# Strain along [010] under uniaxial stress needed to reach a target density in WMo2Si5Ge (Cm)

Using r2SCAN in VASP, we determine at which strain along [010] under uniaxial stress the density of WMo2Si5Ge (Cm) comes to 8.08 g/cm³, within 0.01 g/cm³. Keep in mind that runs exist only for -3.6, -2.4, -1.2 and 0 %, so the answer must be one of these settings.

We begin at 0 %, where the calculation gives 7.95 g/cm³. The value so far is too low. Since stretching a crystal usually lowers its density, the next setting to try is -2.4 %, which gives 8.08 g/cm³. This meets the target within the tolerance, and the search stops after two runs.